At which biaxial strain in the (110) plane does the volume per atom of Cs2SiCl2F4 (I4/mmm) reach 22.603 Å³, within 0.030 Å³? Calculations with r2SCAN in VASP can answer this. Runs were possible at a fixed set of settings only. These were -1, -0.5, 0, +0.5 and +1 %.

A first calculation at 0 % gives 22.466 Å³.

The current value is too low. Here the physics helps, since stretching a crystal usually gives it more volume. The next setting is therefore +0.5 %. It gives 22.602 Å³.

The value is within the tolerance. No further runs are needed.